The aim here is to identify, among 12 films that contain germanium, a crystal whose ionisation energy equals 8.61 eV within 0.20 eV. Candidates are calculated one after another with LDA in CP2K. Relaxation of the crystal structures was carried out in advance with PBE. The table below lists the band gap of each candidate, taken from earlier calculations.

```
candidate	crystal structure	film	band gap (eV)
Si3Ge2Sn(11-20)	P3m1	4.1 Å, H-capped	2.1
CsRbGeF6(110)	F-43m	9.5 Å	5.6
Ge2Sn(11-20)	P-3m1	6.4 Å, H-capped	0.9
Ge5Te4S(010)	Cm	4.2 Å	0.8
MgGeN2(010)	Pna2_1	6.7 Å	1.9
TiGeO4(100)	Cmmm	6.5 Å	2.3
Sc2GeTe3Se(100)	Imm2	5.8 Å	0.9
SiGeO4(110)	C222_1	15.2 Å	4.0
CdGeN2(11-20)	R3m	5.0 Å	0.3
SiGe2Sn(11-20)	R3m	8.4 Å, H-capped	1.0
Ge2Sb2Te5(010)	Cm	6.1 Å	0.7
Si2Ge3Sn(100)	I-4m2	6.1 Å, H-capped	1.1
```

In earlier results for films that contain germanium, the band gap and the ionisation energy mostly rise together, those with a larger band gap having a higher ionisation energy. This serves as a guide to the choice. The first calculation, for Ge2Sn(11-20), gives an ionisation energy of 4.52 eV. Being too low, this value points to a crystal with a larger band gap. CsRbGeF6(110), with 5.6 eV, is calculated next and gives 8.42 eV. This crystal is therefore the one sought, and the search ends.